There are 11 crystals that contain gallium. We need one with a band gap of 1.443 eV within 0.080 eV. Each candidate is run separately with r2SCAN in the unnamed plane-wave code. Geometry relaxation was done with a different method, PBEsol, before these calculations.

Candidates and their known mean atomic mass:

```
candidate           mean atomic mass (u)
Al2Ga4Sb3N3 (Pm)                      62
AlGaAsN (Pmm2)                        46
GaInSb2 (R3m)                        107
Al2GaInS5O (P1)                       41
Ga3SbAsP (P3m1)                       73
Ga3InP4 (Cm)                          56
AlGa2InS6 (R3)                        47
Lu4AlGaIn4N10 (Pm)                    70
GaIn3Te4 (P-1)                       116
Sc2Ga2SiO8 (C2/m)                     30
Rb4VGaF12 (P-3m1)                     38
```

The choice follows a trend seen in earlier results. For crystals that contain gallium, those with a higher mean atomic mass mostly have a smaller band gap.

The first run is on Ga3SbAsP. It gives 0.000 eV.

The result is below target. We move to a lower mean atomic mass and pick Al2GaInS5O (41 u). Result: 1.944 eV.

Linear estimate from the last two results: mean atomic mass near 49 u. Closest remaining candidate: AlGa2InS6, at 47 u. Result: 1.698 eV.

The last two results, on a straight line, point to a mean atomic mass of about 53 u. Ga3InP4 (56 u) is nearest and gives 1.471 eV.

This crystal fits the target 1.443 eV. The search ends here, after four runs.